For InP (zinc blende), we look for the pressure giving a volume per atom of 24.4 Å³, accepting results within 0.1 Å³. The calculations use PBEsol+D3(BJ) in SIESTA 5.4.2. No intermediate settings are available, as runs are limited to 0, 2, 4 and 8 GPa.

The search begins with a run at 0 GPa. The result is 25.1 Å³. At this point the result is too high. It is known that pressure lowers the volume per atom, so the search moves to 4 GPa, obtaining 23.8 Å³.

A linear estimate from the last two results puts the target at roughly 2.2 GPa, so the next run is at 2 GPa. It gives 24.4 Å³. With this value inside the tolerance, the workflow finishes.

A complete list of the runs, in chronological order, is given below.

| pressure (GPa) | volume per atom (Å³) |
|---|---|
| 0 | 25.1 |
| 4 | 23.8 |
| 2 | 24.4 |